Dependence of the volume per atom of Nb4AsP3 (C2) on strain along [010] under uniaxial stress, with a search for a set value

At which strain along [010] under uniaxial stress the volume per atom of Nb4AsP3 (C2) reaches 16.01 Å³, within 0.01 Å³, is determined below by a series of MACE-MPA-0 calculations in MACE 0.3.16. The available runs are restricted to the settings -3, -2, -1 and 0 %.

The search starts at -1 %, where the result is 15.94 Å³.

As the current value is too low and stretching a crystal usually gives it more volume, the search moves to 0 %. The result there is 16.01 Å³.

The run at 0 % gives 16.01 Å³ and thus meets the target of 16.01 Å³, after two runs.